Among 16 crystals that contain oxygen, we look for one with a density of 6.900 g/cm³, within 0.200 g/cm³, calculating each candidate separately with PBEsol in the unnamed plane-wave code. The table below lists the mean atomic mass of each candidate, which is already known.

```
candidate,mean atomic mass (u)
Li2TaNbO6 (R3),38.37
Sc3O (P6_322),37.72
Ag2O (antifluorite),77.25
TiO2 (I4_1/amd),26.62
Ba2NbGaO6 (P4/mmm),53.33
Ca3InO (Pm-3m),50.21
LiIO3 (P6_3),36.37
SiO2 (P4_12_12),20.03
Ga2O3 (C2/m),37.49
CdO (rock salt),64.20
MgCdO2 (P4/nmm),42.18
Ta2O5 (Cmmm),63.13
LaAuO3 (R-3c),76.78
ErWO4 (Cmmm),69.18
Zr4Ti3SnO16 (Pmm2),36.80
HfTi3O8 (R-3m),37.51
```

For crystals that contain oxygen, earlier results suggest that the mean atomic mass and the density tend to rise together. Candidates with a higher mean atomic mass are therefore expected to have a higher density.

Calculating Ca3InO first gives a density of 3.720 g/cm³.

This is too low, so a crystal with a higher mean atomic mass is tried next: LaAuO3, whose mean atomic mass is 76.78 u. It gives 9.357 g/cm³.

Next comes CdO, whose mean atomic mass of 64.20 u is closest to the linear estimate of 65.20 u. Its result is 8.267 g/cm³.

A linear estimate from the last two results places the target near a mean atomic mass of 48.42 u. The closest remaining candidate is Ba2NbGaO6 (53.33 u), which yields 6.769 g/cm³.

This is the crystal that was sought, and no further candidates need to be checked.